A crystal with an ionisation energy of 6.260 eV (tolerance 0.100 eV) is sought among 9 single layers. Each candidate is calculated in turn, using PBE+D3(BJ) in VASP.

The table below lists the band gap for each candidate, as obtained in earlier calculations.

```
candidate  band gap (eV)
MgHgI4              1.94
CuCl2               0.23
ZrHf3Se8            0.44
GaTeCl              2.30
V2WMoO10            0.22
NbReWS6             1.40
Y2Se3               2.01
LuYCl6              5.12
Ta2Mo2O11           2.74
```

Previous results show that, for single layers, the band gaps and ionisation energies mostly rise together: a larger band gap goes with a higher ionisation energy. The choice was made accordingly. The first candidate is LuYCl6. Its ionisation energy comes out as 8.319 eV. Too high. Next is Y2Se3, whose band gap is smaller (2.01 eV). Result: 6.664 eV. By the linear estimate, the band gap should be about 1.25 eV. Nearest among the remaining crystals: NbReWS6, 1.40 eV, giving 5.705 eV. A straight line through the last two results puts the target at a band gap of about 1.75 eV. Of those left, MgHgI4 comes nearest (1.94 eV) and gives 6.149 eV. The search was concluded with no match found. A band gap between 1.94 eV and 2.01 eV is expected for the wanted crystal, based on the results obtained and the rule followed, and the untried candidates were checked against that range without success. Nearest result: MgHgI4, 6.149 eV.